## Target electron affinity among films that contain aluminium

The question here is which of 13 films that contain aluminium has an electron affinity of 2.66 eV, to within 0.10 eV. We calculate the electron affinity for one candidate at a time with optB88-vdW in SIESTA 5.4.2. The crystal structures were relaxed beforehand with PBEsol. From previous calculations, the band gap of each candidate is as follows.

| candidate | crystal structure | film | band gap (eV) |
|---|---|---|---|
| AlGa3In2N6(10-10) | P31m | 4.9 Å | 0.7 |
| Al2O3(0001) | – | 9 Å, Al at the surface | 5.1 |
| AlGa2In2P5(010) | Imm2 | 7.9 Å | 1.2 |
| Al2InB3N6(11-20) | – | 9 Å, In at the surface | 0.8 |
| Sc3Al2N5(110) | I4/mmm | 6.5 Å | 1.1 |
| ScAlMgO4(11-20) | R3m | 8.1 Å | 3.8 |
| ScAl3O6(0001) | – | 9 Å, Sc at the surface | 2.4 |
| ScAl2B3N6(11-20) | – | 9 Å, Sc at the surface | 2.4 |
| Al3GaO6(0001) | – | 9 Å, Ga at the surface | 4.1 |
| AlGaO3(10-11) | R-3 | 16.1 Å | 2.7 |
| YAlO3(11-20) | R-3c | 10.5 Å | 4.2 |
| AlIn2As3(100) | I-4m2 | 4.2 Å | 1.6 |
| AlBN2(010) | Cm | 4.0 Å | 1.0 |

Earlier results for films that contain aluminium show that those with a larger band gap mostly have a smaller electron affinity, which guides the choice.

The first candidate is AlGa2In2P5(010), and its electron affinity comes out as 4.19 eV.

The result is too high. Choosing a larger band gap, we take AlGaO3(10-11), whose band gap is 2.7 eV, and get 4.52 eV.

For AlGaO3(10-11), the result moves away from the target, which the rule of thumb did not lead us to expect. Other factors besides the band gap must play a part, so the search goes on. Since the value is too high, a crystal with a larger band gap comes next. That is Al2O3(0001), at 5.1 eV, and it yields 1.93 eV.

The last two results, taken on a straight line, reach the target at a band gap of approximately 4.4 eV. The candidate closest to this value is YAlO3(11-20) (4.2 eV), for which the result is 2.51 eV.

The linear estimate from the last two results is a band gap of about 4.0 eV. The closest remaining candidate is Al3GaO6(0001), at 4.1 eV, which gives 2.64 eV.

That makes this the crystal we were after, and the search is complete.